**Matching a target density among crystals that contain arsenic**

Among 8 crystals that contain arsenic, which one reaches a density of 9.283 g/cm³, within 0.200 g/cm³? Calculations with MACE-MPA-0 in MACE 0.3.16 go through them one at a time. Here is the mean atomic mass of every candidate, which is known beforehand.

```
candidate           mean atomic mass (u)
Ta3Nb3As2P4 (Cm)                      91
SrCo2As2 (I4/mmm)                     71
In2AsP (I-42d)                        84
Be3InAs2P (P-6m2)                     46
ScRh6AsP3 (P-6)                       75
LaFe4As12 (Im-3)                      74
GaInAs2 (Aem2)                        84
Ca2Si2AsP2Cl3 (Cm)                    38
```

Previous results for crystals that contain arsenic point to a simple pattern. Where the mean atomic mass is higher, the density is mostly higher as well, and the search follows that. Candidate one is ScRh6AsP3, and it gives 8.613 g/cm³. Below target. Next is In2AsP, chosen for its higher mean atomic mass (84 u), and it gives 4.972 g/cm³. The result for In2AsP moved away from the target, against the rule of thumb, so mean atomic mass is not all that counts. The search goes on. Since the value falls short, we turn to Ta3Nb3As2P4, with a higher mean atomic mass of 91 u. The result is 9.378 g/cm³. This crystal fits the target, and the search ends here.